Finding the pressure that gives BeS (zinc blende) a chosen band gap

Using r2SCAN in the unnamed code, we look for the pressure that brings the band gap of BeS (zinc blende) to 3.61 eV, with a tolerance of 0.01 eV. The available settings are limited to -2, -1, 0, 0.9, 2.1, 4.5, 9, 15, 22.5 and 30 GPa.

Our first try is at -2 GPa, which gives 3.63 eV. The value from the first run, made at one end of the range of settings, is too high. The remaining candidates all lie on one side of it. Taking 2.1 GPa next, we get 3.54 eV.

The last two runs, joined by a straight line, put the target at roughly -1.09 GPa. At -1 GPa, the closest setting to that, the result is 3.61 eV. The result is close enough to the target, so we are done after three runs.